The task was to find a crystal with a formation energy of -3.4435 eV/atom, within 0.1000 eV/atom, among 11 crystals of space group P4/mmm. Calculations used WC in SIESTA 5.4.2, one crystal after another.

We already had the mean atomic mass of all candidates. Here it is.

| candidate | mean atomic mass (u) |
|---|---|
| InCu2Ag | 87 |
| La2TiRuO6 | 52 |
| Cs2CuBiBr6 | 102 |
| BaSrTi2O6 | 42 |
| HfTiPb2O6 | 74 |
| NaTi2BiO6 | 42 |
| KNaCl2 | 33 |
| Ba2TiSnO6 | 54 |
| ScTaPb2O6 | 74 |
| TaCo6Mo | 79 |
| CsPbBr2Cl | 107 |

Among crystals of space group P4/mmm, a higher mean atomic mass had mostly gone with a higher formation energy in earlier results. We used this to choose.

1. A first calculation on HfTiPb2O6 gave a formation energy of -2.5443 eV/atom.
2. Too high. The next candidate needed a lower mean atomic mass. Ba2TiSnO6 had 54 u and gave -2.8183 eV/atom.
3. This was too high. We picked BaSrTi2O6, with a lower mean atomic mass of 42 u. The result was -3.4789 eV/atom.

This was the one. It met the target of -3.4435 eV/atom, and the search ended after three runs.